Screening crystals that contain titanium for a target density

Which of 15 crystals that contain titanium has a density of 3.824 g/cm³, within 0.200 g/cm³? Calculations in SIESTA with AM05 answer this, one candidate after another.

Before the search, the mean atomic mass is known for all candidates. Here are the values.

| candidate | structure | mean atomic mass (u) |
|---|---|---|
| Ti2CuRu | P4mm | 65 |
| TiNbMo2 | Cmmm | 83 |
| Ti3V3Si2C4 | P3m1 | 33 |
| SrTiO3 | R3m | 37 |
| TiCu2HgTe4 | I-42m | 111 |
| TiCo4Mo | F-43m | 63 |
| TiZn | R-3m | 57 |
| Zr2Ti3N5 | R-3m | 40 |
| Hf2Ti2CN | I-4m2 | 80 |
| KLaZrTiO6 | I-4 | 41 |
| BaSrTi2O6 | Cm | 42 |
| Zr2HfTiO8 | C222 | 45 |
| MgTi2O5 | Cmcm | 25 |
| Ti2CuS4 | spinel | 41 |
| Ba2ZrTiO6 | P4mm | 51 |

For crystals that contain titanium, earlier results link mean atomic mass and density. When the mean atomic mass is higher, the density is mostly higher as well. This guides the search. The first crystal tried is Ba2ZrTiO6. The result is 6.118 g/cm³. The value lies above the target. So the next candidate should have a lower mean atomic mass. We take MgTi2O5, whose mean atomic mass is 25 u. The result is 3.629 g/cm³. This crystal meets the target within the tolerance. No further candidates are needed.